Goal: among 16 crystals that contain indium, one with an effective electron mass of 0.55 mₑ, within 0.02 mₑ. Candidates run one by one with r2SCAN in VASP. The band gap of each candidate is known from earlier calculations.

```
candidate           band gap (eV)
TaInPb2O6 (I4/m)              2.8
InCuSi2O6 (R3)                0.6
In2O3 (P3_121)                0.8
Al3GaIn2Sb5As (Cm)            0.6
Sc2GaInN4 (Pm)                2.0
Al4InN5 (R-3m)                3.6
ScIn5N6 (R3)                  0.9
Al2InAsP2 (P3m1)              1.7
Ga3InAs4 (I-42m)              0.6
ScGaIn2N4 (Pm)                1.3
InCl (rock salt)              1.6
MgIn2SnAs4 (P1)               0.3
AlGa2InSb4 (P-42m)            0.5
In2Sn2O7 (Fd-3m)              1.1
Al3InAs2P2 (P1)               1.8
RbKLiInCl6 (F-43m)            3.6
```

Among crystals that contain indium, a larger band gap has mostly gone with a larger effective electron mass in earlier results. The choice follows this.

First candidate: Ga3InAs4, effective electron mass 0.04 mₑ. That is too low, so the next candidate has a larger band gap: Al4InN5, with 3.6 eV. It gives 0.54 mₑ. This crystal lies within tolerance of the target, and the search is complete.